Which of the 9 crystals of space group R3m has a minimum optical phonon frequency of 66 cm⁻¹, within 4 cm⁻¹, is found by calculating candidates in turn with optB88-vdW in SIESTA.

The table gives the bulk modulus of the candidates, taken from earlier calculations.

| candidate | bulk modulus (GPa) |
|---|---|
| Zn4TeSe3 | 60.5 |
| PdPtS2 | 64.8 |
| GaBN2 | 225.0 |
| GaInS2 | 30.4 |
| AlBP2 | 100.6 |
| Al2SeS | 30.8 |
| InBSbP | 67.7 |
| GaBAsP | 90.2 |
| Cd2AsI | 28.8 |

The choice is guided by earlier results for crystals of space group R3m: in these, a higher bulk modulus mostly comes with a higher minimum optical phonon frequency.

GaBN2 is calculated first and gives 258 cm⁻¹. To lower the result, Zn4TeSe3 is taken next, with a lower bulk modulus of 60.5 GPa. It gives 25 cm⁻¹. The linear estimate from the last two results is a bulk modulus of about 89.4 GPa. The closest remaining candidate is GaBAsP, at 90.2 GPa, which gives 99 cm⁻¹. From the last two results, a straight line places the target near a bulk modulus of 77.0 GPa. Nearest among those left: InBSbP (67.7 GPa). Result: 64 cm⁻¹. The tolerance is met, and the search ends with this crystal.